The objective is a shear modulus of 9.5 GPa for CuI (zinc blende), to within 0.5 GPa, by adjusting the share of Cu replaced by Ag. Each run is a PET-OMAD-S calculation in UPET. Calculations are available only at the following settings: 0, 25, 50, 75 and 100 %.

The first run, at 0 %, gives 15.2 GPa. With the first run at the limit of the range giving too high a value, the remaining settings all lie on one side of it. Of these, 25 % is taken next. The result is 11.1 GPa. Moving in the same direction, a run is made at 50 %, since the previous step fell short. It gives 9.2 GPa. The result agrees with the target of 9.5 GPa within the tolerance, so no further runs are needed. Interpolated between the runs, the setting for exactly 9.5 GPa is about 46.1 %.